## Crystals of space group Pmm2 that contain nickel: selection by maximum atomic spin moment

Which of 9 crystals of space group Pmm2 that contain nickel has a maximum atomic spin moment of 3.13 μB within 0.02 μB? Candidates calculated in turn with revPBE using FLEUR. Input structures: relaxed with PBEsol.

Earlier calculations give the following density of states near the Fermi level for the candidates.

| candidate | DOS within 0.2 eV of the Fermi level (states/eV per atom) |
|---|---|
| FeNi6Pt | 1.24 |
| MnFeNi6 | 0.96 |
| Ni6PdPt | 1.80 |
| MnNi6Pt | 1.33 |
| MnFeCoNi5 | 0.74 |
| MnFeNi3Pd3 | 0.69 |
| MnCoNi6 | 1.14 |
| MnFeNi3Pt3 | 0.66 |
| MnCoNi5Os | 1.16 |

Guide for the search: in earlier results for crystals of space group Pmm2 that contain nickel, maximum atomic spin moment mostly falls as density of states near the Fermi level rises, a higher density of states near the Fermi level going with a smaller maximum atomic spin moment.

1. Run 1, MnCoNi6: maximum atomic spin moment 3.05 μB.
2. This is too low, so the next candidate has a lower density of states near the Fermi level: MnFeNi6, with 0.96 states/eV per atom. It gives 2.99 μB.
3. Against the heuristic: MnFeNi6 is further from the target. Density of states near the Fermi level is not all that counts. Continuing. To bring the result up, MnFeCoNi5 is calculated next, with a lower density of states near the Fermi level of 0.74 states/eV per atom. It gives 3.12 μB.

This is the crystal sought. Search closed.